Which of 9 crystals of four elements had a minimum optical phonon frequency of 150 cm⁻¹, to within 4 cm⁻¹, was determined by calculating one candidate at a time with PET-OMat-S in UPET. The bulk modulus of each candidate was known from earlier calculations and is listed in the table below.

| candidate | structure | bulk modulus (GPa) |
|---|---|---|
| ZnAl6SiN8 | Pm | 189 |
| CoPd2PtSi4 | Pm | 160 |
| CaMnSeS | R3m | 61 |
| HfZnGa2N4 | I-42m | 152 |
| FePtSiGe | P2_1 | 133 |
| MgZnCd2O4 | Amm2 | 105 |
| HfCrSiC | R3m | 161 |
| Zn2Pb2As3P | C2 | 49 |
| Sr2GaAsN4 | P4mm | 104 |

The choice of candidates followed earlier results for crystals of four elements, in which a higher bulk modulus mostly came with a higher minimum optical phonon frequency.

The search started with Zn2Pb2As3P, for which the result was 48 cm⁻¹. The value lay below the target. CoPd2PtSi4, with a higher bulk modulus of 160 GPa, was calculated next and gave 79 cm⁻¹. Since the value was below the target, the search moved to a higher bulk modulus with ZnAl6SiN8, at 189 GPa, which gave 166 cm⁻¹. This was too high, so a crystal with a lower bulk modulus came next: HfCrSiC, with 161 GPa. It gave 151 cm⁻¹. This crystal was the one sought, and no further candidates were examined.